Using MACE-MPA-0 calculations in MACE, one crystal at a time, we look among 10 crystals of space group I-4 that contain oxygen for a mean nearest-neighbour distance of 2.108 Å, within 0.020 Å.

The mean atomic mass is already known for every candidate and is listed in the table below.

| candidate | mean atomic mass (u) |
|---|---|
| GaCd2AgO4 | 58.30 |
| ZrHf2TiO8 | 52.01 |
| Ti2SiGeO8 | 27.04 |
| B2AsPO8 | 21.29 |
| Al2AsPO8 | 23.99 |
| CaTiRuPbO6 | 49.22 |
| SrCaHfSnO6 | 52.09 |
| BPO4 | 17.63 |
| BAsO4 | 24.95 |
| BSbO4 | 32.76 |

The search is guided by a trend seen in earlier results for crystals of space group I-4 that contain oxygen. In these, the ones with a higher mean atomic mass mostly have a larger mean nearest-neighbour distance as well. First we calculate B2AsPO8 and obtain a mean nearest-neighbour distance of 1.502 Å. This is too low, so we turn to a crystal with a higher mean atomic mass: SrCaHfSnO6, whose mean atomic mass is 52.09 u. It gives 2.167 Å. Joining the last two results by a straight line, we expect the target near a mean atomic mass of 49.36 u. The closest remaining candidate is CaTiRuPbO6, at 49.22 u, which yields 2.095 Å. We have therefore found the crystal we were looking for, after three runs in total.